We seek, among 11 crystals of space group R-3m, one whose density is 7.53 g/cm³ within 0.30 g/cm³, calculating the density of one candidate at a time with PET-OMAD-S in UPET. The table gives the known mean atomic mass of each candidate.

```
candidate,mean atomic mass (u)
YZrN2,52
VAuO2,70
NaBiF4,51
MgZn,45
TaNb4C5,61
YScAl2P4,39
As3P,64
CuAg3Ru4,99
Sr2TlCdHg4,162
Nb2WMo2,112
LiHF2,11
```

Among crystals of space group R-3m, a higher mean atomic mass has mostly gone with a higher density in earlier results. The choice of candidate follows this trend.

First, Nb2WMo2. Result: 11.50 g/cm³. The result exceeds the target. Next: TaNb4C5, whose mean atomic mass is lower (61 u). Result: 9.24 g/cm³. The last two results, joined by a straight line, place the target near a mean atomic mass of 22 u. LiHF2, with 11 u, comes nearest and gives 2.25 g/cm³. The linear estimate for the mean atomic mass is about 49 u, and of the remaining candidates NaBiF4 comes nearest, with 51 u. It gives 5.62 g/cm³. The result falls short of the target. Next: YZrN2, whose mean atomic mass is higher (52 u). Result: 6.74 g/cm³. Result: no crystal found. From the results so far and the rule that guided the search, the wanted crystal should have a mean atomic mass between 52 u and 61 u. No untried candidate lies in this interval. Closest result: YZrN2, with 6.74 g/cm³.